**A target electron affinity among films with (11-20) faces**

This workflow searches 9 films with (11-20) faces for one whose electron affinity equals 9.028 eV to within 0.100 eV, calculating candidates one after another with PBE in GPAW 26.7.0.

The table below lists the band gap of each candidate, as known from earlier calculations.

<table>
<tr><th>candidate</th><th>crystal structure</th><th>film</th><th>band gap (eV)</th></tr>
<tr><td>K2NaCl3(11-20)</td><td>P-3m1</td><td>8.6 Å</td><td>4.37</td></tr>
<tr><td>SiC(11-20)</td><td>wurtzite</td><td>6.2 Å, H-capped</td><td>3.42</td></tr>
<tr><td>Cd2TeS(11-20)</td><td>–</td><td>8 Å, Te at the surface</td><td>1.84</td></tr>
<tr><td>BaCaF4(11-20)</td><td>R-3m</td><td>6.3 Å</td><td>5.24</td></tr>
<tr><td>AlInSbP(11-20)</td><td>P3m1</td><td>8.6 Å</td><td>1.22</td></tr>
<tr><td>MnCdS2(11-20)</td><td>R3m</td><td>8.2 Å</td><td>0.55</td></tr>
<tr><td>BaMgC2O6(11-20)</td><td>R-3m</td><td>7.6 Å</td><td>3.80</td></tr>
<tr><td>SnPb2TeS2(11-20)</td><td>P3m1</td><td>6.5 Å</td><td>0.53</td></tr>
<tr><td>BePdF6(11-20)</td><td>R-3</td><td>9.6 Å</td><td>0.40</td></tr>
</table>

In earlier results for films with (11-20) faces, crystals whose band gap is larger mostly have an electron affinity that is smaller, which serves as a guide for the selection.

Beginning with MnCdS2(11-20), the workflow obtains an electron affinity of 4.274 eV.

This is too low, so the next candidate should have a smaller band gap. The choice is BePdF6(11-20), whose band gap is 0.40 eV, and it gives 8.958 eV.

This crystal satisfies the target within the tolerance, which ends the search after two runs.